# On the dependence of the strain normal to the plane of HfSe2 (P2_1/c) on biaxial strain in the (100) plane

This section determines the biaxial strain in the (100) plane at which HfSe2 (P2_1/c) attains a strain normal to the plane of 0.71 %, within 0.10 %, using PBE calculations carried out in the unnamed code. Calculations are available at -2, -1, +1 and +2 % and at no other settings.

A first calculation is made at +1 % and returns -0.62 %.
So far the result is too low. It is known that a crystal that is stretched in a plane usually gets thinner across it, and this points the search toward -1 %. The value there is 0.65 %.
Here the result agrees with the target of 0.71 % to within the tolerance, and the search closes after two runs.